The aim is to identify which of 10 crystals that contain gold has a mean nearest-neighbour distance of 2.748 Å, to within 0.010 Å. The mean nearest-neighbour distance is calculated with PET-OMat-S in UPET, one candidate at a time. The table below gives the mean atomic mass of the candidates, known before the search begins.

```
candidate          mean atomic mass (u)
In2Ni3Au (P6/mmm)                100.45
Sr2Au2BiP (Amm2)                 134.86
Ni3Au (Fm-3m)                     93.26
LiAuO (I4/mmm)                    73.30
AuPdSn2 (P3m1)                   135.20
NdFeAuSi3 (P-6m2)                 80.22
ScAuGe (P6_3mc)                  104.85
InAuSeS (R3m)                    105.71
Co2AuSn (P4/mmm)                 108.39
Fe3CoAuPd (Amm2)                  88.31
```

As earlier results for crystals that contain gold show, those with a higher mean atomic mass mostly have a larger mean nearest-neighbour distance as well, and this relationship informs the order in which candidates are examined.

As the first candidate, LiAuO is calculated, yielding a mean nearest-neighbour distance of 2.025 Å. The result is below the target, which points to a crystal with a higher mean atomic mass. For AuPdSn2, with a mean atomic mass of 135.20 u, the value obtained is 2.788 Å. A straight line through the last two results places the target at a mean atomic mass of about 131.95 u. Of the remaining candidates, Sr2Au2BiP comes nearest, with 134.86 u, and it gives 2.909 Å. Against the expected tendency, Sr2Au2BiP takes the value further from the target. Evidently, the mean atomic mass does not determine the outcome on its own. Since the result exceeds the target, the next candidate is chosen with a lower mean atomic mass. This is InAuSeS, with a mean atomic mass of 105.71 u, and its calculation yields 2.750 Å. The result matches the target of 2.748 Å within the tolerance, so this crystal is identified as the one sought.